## Setting the lattice parameter c of Ag2Ge2O3 (R-3m) by pressure

For Ag2Ge2O3 (R-3m), the pressure is varied until the lattice parameter c lies within 0.007 Å of 10.935 Å. The lattice parameter c at each setting is calculated with PBEsol in GPAW 26.7.0. Runs are available only at 0, 1.5, 3, 4.5 and 6 GPa.

At 0 GPa, the starting point, the result is 11.020 Å.

Because pressure usually shortens the lattice parameters, a value that is too high calls for a move toward 3 GPa. That run gives 10.938 Å. The value falls inside the tolerance, and the search ends here.